# Matching a wanted surface energy within a set of films with (11-20) faces

The target is a surface energy of 2.1 J/m², within 0.1 J/m². There are 12 films with (11-20) faces to choose from. Each is calculated in turn with PET-OMat-S in UPET 0.3.1. Earlier calculations report the mean nearest-neighbour distance for all candidates. The values are collected in the following table.

| candidate | crystal structure | film | mean nearest-neighbour distance (Å) |
|---|---|---|---|
| AlAg(11-20) | R-3m | 5.8 Å | 2.69 |
| NaNbO3(11-20) | R3c | 8.2 Å | 1.97 |
| CoNiPt(11-20) | P3m1 | 6.5 Å | 2.44 |
| V2MnCoSb2(11-20) | R3m | 6.2 Å | 2.46 |
| TaNbC2(11-20) | P-6m2 | 9.3 Å | 2.09 |
| NaAgBrCl(11-20) | R3m | 8.3 Å | 2.68 |
| HfMoC(11-20) | P3m1 | 7.8 Å | 2.10 |
| Mg4Se3S(11-20) | R3m | 8.2 Å | 2.49 |
| Ga2InSb2As(11-20) | P3m1 | 8.6 Å | 2.63 |
| NbS(11-20) | WC type | 4.9 Å | 2.49 |
| CoAg(11-20) | WC type | 8.1 Å | 2.48 |
| CoAg2Sn2(11-20) | P-6m2 | 4.4 Å | 2.67 |

We choose candidates using a trend in earlier results for films with (11-20) faces. In these, the surface energy is mostly lower when the mean nearest-neighbour distance is larger.

The search begins with AlAg(11-20). Its surface energy is 0.8 J/m².

The value falls short of the target. V2MnCoSb2(11-20), whose mean nearest-neighbour distance is smaller at 2.46 Å, is calculated next. It gives 1.5 J/m².

Too low. A crystal with a smaller mean nearest-neighbour distance is next. CoNiPt(11-20) has 2.44 Å and gives 2.3 J/m².

The screening stops here with no hit. By the guiding rule and the data so far, the mean nearest-neighbour distance of the wanted crystal should lie between 2.44 Å and 2.46 Å. Among the untried candidates, none has a mean nearest-neighbour distance in this window. The closest value came from CoNiPt(11-20): 2.3 J/m².